### Finding the biaxial strain in the (10-10) plane that gives MgCdSe2 (R3m) a chosen volume per atom

Calculations with PBE in VASP 6.6.1 are used to find the biaxial strain in the (10-10) plane at which MgCdSe2 (R3m) has a volume per atom of 28.60 Å³, to within 0.03 Å³. At settings other than -1, -0.5, 0, +0.5 and +1 %, no runs could be done.

The search begins at 0 %, and the result there is 28.32 Å³.

Up to this point the value was too low. It is known that stretching a crystal usually gives it more volume, so the search moved to +1 % and obtained 28.61 Å³.

The difference from the target is within the tolerance, and the search was complete after two runs.

An interpolation between the runs gives about +0.966 % as the setting for exactly 28.60 Å³.